**Adjusting strain along [100] under uniaxial stress to reach a target uniaxial stress in Fe2Co2BC (Pm)**

The question is at which strain along [100] under uniaxial stress the uniaxial stress of Fe2Co2BC (Pm) reaches -2.23 GPa, within 0.50 GPa. Calculations with PET-OMat-S in UPET 0.3.1 are used to answer it. Only the settings -3, -1.5, +1.5 and +3 % were available for the calculations.

The series began at -3 %, with a result of -4.55 GPa. The present result is too low, and because more stretching needs more tensile stress, the appropriate side of the range is clear. The next run, at +1.5 %, returned 2.57 GPa. A straight line through the last two runs reaches the target at about -1.5 %. The nearest available setting, -1.5 %, gave -2.23 GPa. This result falls within the accepted tolerance around the target of -2.23 GPa. No further setting was tested.